Finding the biaxial strain in the (100) plane that sets the volume per atom of Cd5TeSe2S2 (I-4m2)

This search looks for the biaxial strain in the (100) plane at which the volume per atom of Cd5TeSe2S2 (I-4m2) comes to 28.3 Å³, within 0.1 Å³. Each run uses PET-MAD-S 1.6 in UPET 0.3.1. Only the values -0.75, 0, +0.75 and +1.5 % can be sampled in the calculations.

The search begins at 0 %, which gives 28.6 Å³. The last value was too high. It is known that stretching a crystal usually gives it more volume. This points to -0.75 % as the next setting. The run gave 28.3 Å³. The value is within the tolerance. No further runs are needed. The search took two runs.